To find the pressure at which Sc2Ge2O7 (C2/m) has a minimum direct gap of 5.338 eV, within 0.003 eV, a series of r2SCAN calculations was run in VASP. Only the settings 0, 3, 6, 9 and 12 GPa were available for the runs.

At 0 GPa, the first calculation gives a value of 5.102 eV. The opening run sat at one end of the available settings, and the value it produced was too low. The remaining candidates all lie on one side, so 3 GPa comes next. Its result is 5.209 eV.

According to a straight line through the previous two runs, the target lies at about 6.6 GPa. At 6 GPa, the setting closest to this, the calculation gives 5.291 eV. A linear estimate from the last two results places the target near 7.7 GPa, so the next run is at 9 GPa, the closest available setting. It yields 5.338 eV. This meets the target of 5.338 eV within the tolerance, so the search stops after four runs.

All runs are collected in the following table in the order in which they were carried out.

```
pressure (GPa)	minimum direct gap (eV)
0	5.102
3	5.209
6	5.291
9	5.338
```